Finding the right minimum direct gap among crystals that contain antimony

We looked among 12 crystals that contain antimony for one whose minimum direct gap came to 1.2 eV, within 0.1 eV, calculating one candidate after another with PW91 in GPAW. All crystal structures had been relaxed beforehand using PBEsol.

The mean atomic mass was already known for every candidate, as the table below lists.

```
candidate   structure  mean atomic mass (u)
TaNb2SbO10       P4mm                    46
InAlSb2        Pmn2_1                    96
Al4Sb3P          Pmm2                    63
Li2TaSbO6          R3                    41
Li2BiSbO6          R3                    44
Al2SbAs          C222                    63
Ga4SbAsP2        Pmm2                    67
LiSbTe2          R-3m                    96
K3Sb            Fm-3m                    60
AlGaSbP          Pmm2                    62
AlIn2Sb2P          Cm                    89
LiZn3SbO6        R-3c                    38
```

This rule held for crystals that contain antimony in earlier results: those with a higher mean atomic mass mostly had a smaller minimum direct gap. It shaped the order of the search.

1. The first candidate was LiZn3SbO6, with a minimum direct gap of 1.6 eV.
2. With the result too high, the next pick was TaNb2SbO10, whose mean atomic mass was higher at 46 u. It gave 1.1 eV.

The calculation for TaNb2SbO10 gave 1.1 eV, within the tolerance, so the search ended there after two runs.